Sought is a crystal among 12 crystals that contain molybdenum whose volume per atom lies within 0.200 Å³ of 10.494 Å³. Calculations use MACE-MPA-0 in MACE, one candidate after another.

For all candidates, the mean atomic mass is given below:

```
candidate  structure  mean atomic mass (u)
Al2Fe3Mo3       R-3m                    64
ZrTiMoN3        I4mm                    46
TaVMoC3         P3m1                    61
V2WMo2C5        R-3m                    54
Ru4WMo3        P-6m2                   109
MoAs       NiAs type                    85
Mo5B6           Cmmm                    50
TaMoN2         P-6m2                    76
LaMo6Se8         R-3                    90
Hf2VMoO8        Cmm2                    53
WMo             Ama2                   140
MoC           P6_3mc                    54
```

To choose the next candidate, use the trend seen earlier for crystals that contain molybdenum: those with a higher mean atomic mass mostly have a larger volume per atom. The first candidate is V2WMo2C5, with a volume per atom of 9.921 Å³. Since the value is too low, the search moves to a higher mean atomic mass. The choice is TaVMoC3 (61 u), which gives 10.297 Å³. Since this result meets the target within the tolerance, this crystal is the answer.